## How I found the number of layers for a chosen effective hole mass in BN (Fmm2)

Here the goal is an effective hole mass of 0.90 mₑ for BN (Fmm2), to within 0.01 mₑ, by adjusting the number of layers. I did the calculations with LDA in GPAW 26.7.0. All geometries had been relaxed with rev-vdW-DF2 before I ran these calculations. For this I'm restricted to runs at 1, 2, 3 and 5 layers.

At 3 layers the first calculation gives 0.67 mₑ. This is below the target, but one run isn't enough to know where to go, so the second run was at 5 layers, giving 0.90 mₑ. That is within the tolerance, so I stopped there.